Here's the question. At what biaxial strain in the (110) plane does the mean nearest-neighbour distance of Zn2SeS (P-4m2) reach 2.4054 Å, within 0.0009 Å? We answer it with PBE calculations in SIESTA. Runs are possible at -1.5, -0.75, 0, +0.75 and +1.5 %. That's the full list.

The first run is at +1.5 %, and it gives 2.4236 Å. Our value is too high. Because stretching a crystal usually moves its atoms apart, the next step is +0.75 %. It gives 2.4192 Å. A linear estimate from the last two runs says about −1.60 %. Closest available is −1.5 %. It gives 2.4053 Å. That is within the tolerance. We stop here.